## Biaxial strain in the (100) plane required for a given band gap in KLaHfTiO6 (Pmm2)

Target: band gap of KLaHfTiO6 (Pmm2) equal to 2.158 eV, within 0.020 eV. The biaxial strain in the (100) plane needed is found from PBEsol calculations in VASP. Only the settings -1.2, 0, +1.2 and +2.4 % are available for calculation.

At 0 %, 2.238 eV is obtained. The value is above the target. A second run at +2.4 % is made to find the direction and gives 2.438 eV.

By a straight line through the two latest results, the target lies at about −1.0 %. The run at −1.2 %, nearest to it, gives 2.114 eV. No available setting reaches 2.158 eV within the tolerance. The target falls between the results at −1.2 % and 0 %, two neighbouring settings. Of these, −1.2 % is closer, with 2.114 eV. A linear estimate between the two results places the target at about −0.8 %.